Finding the pressure that gives ScInO3 (C2/m) a chosen lattice parameter b

Using GPAW 26.7.0 with PBEsol, we search for the pressure giving ScInO3 (C2/m) a lattice parameter b of 3.1797 Å, within 0.0030 Å. Runs can only be done at 0, 2.5, 5 and 10 GPa.

First, at 10 GPa: 3.1512 Å. It is known that pressure usually shortens the lattice parameters. As the current value is too low, the search moves to 2.5 GPa and obtains 3.1921 Å. The linear estimate from the last two runs is about 4.8 GPa. At 5 GPa, the nearest setting available, the result is 3.1779 Å. This lies within the tolerance of the target, so the search ends after three runs.